### A worked search: the effective electron mass of crystals of three elements

In this example we had 11 crystals of three elements and wanted to find one with an effective electron mass of 0.097 mₑ, within 0.020 mₑ. We calculated the effective electron mass with LDA in ABINIT, one candidate at a time. All structures had been relaxed with PBE before we ran the calculations described here.

The minimum direct gap of each candidate was already known from earlier calculations. We listed these values in the table below.

```json
[
  {"candidate": "Li6TeO6", "structure": "R-3", "minimum direct gap (eV)": 3.3},
  {"candidate": "Sc3InN4", "structure": "Cmmm", "minimum direct gap (eV)": 0.7},
  {"candidate": "GaBP2", "structure": "R3m", "minimum direct gap (eV)": 1.1},
  {"candidate": "HfSiO4", "structure": "F-43m", "minimum direct gap (eV)": 4.7},
  {"candidate": "SnSiO4", "structure": "F-43m", "minimum direct gap (eV)": 2.7},
  {"candidate": "PbZrO3", "structure": "cubic perovskite", "minimum direct gap (eV)": 2.3},
  {"candidate": "TiSiO4", "structure": "F-43m", "minimum direct gap (eV)": 4.2},
  {"candidate": "CaZn2N2", "structure": "P-3m1", "minimum direct gap (eV)": 0.6},
  {"candidate": "HfPbO3", "structure": "cubic perovskite", "minimum direct gap (eV)": 2.4},
  {"candidate": "RbBiO2", "structure": "R-3m", "minimum direct gap (eV)": 1.6},
  {"candidate": "MgTlH3", "structure": "cubic perovskite", "minimum direct gap (eV)": 2.8}
]
```

Our choice was guided by earlier results for crystals of three elements. In those, a larger minimum direct gap had mostly come with a larger effective electron mass.

The first candidate was GaBP2, and its effective electron mass came out as 0.319 mₑ.

Too high. We moved to a crystal with a smaller minimum direct gap and chose Sc3InN4, at 0.7 eV. Its result was 0.286 mₑ.

We were above the target. Following the rule of thumb, we tried CaZn2N2, whose minimum direct gap of 0.6 eV is smaller. The result was 0.105 mₑ.

Its result fell within the tolerance of the target, and we ended the search after three runs.